**Finding the share of Sb replaced by As that gives AlGaIn2Sb4 (R3m) the wanted lattice parameter c**

My target is a lattice parameter c of 14.2653 Å for AlGaIn2Sb4 (R3m), with a tolerance of 0.0500 Å. I vary the share of Sb replaced by As and calculate each setting with PBE in VASP. I have set up calculations at 0, 25, 62.5, 75 and 100 % only. Settings between these values are not possible.

At 100 % I get 14.0137 Å. First run: extreme setting, value too low. Remaining settings lie on one side. Run at 62.5 % gives 14.4044 Å. A straight line through the last two runs reaches the target at about 76 %. The nearest available setting is 75 %, which gives 14.2498 Å. This meets the target within the tolerance, so I concluded the search after three runs.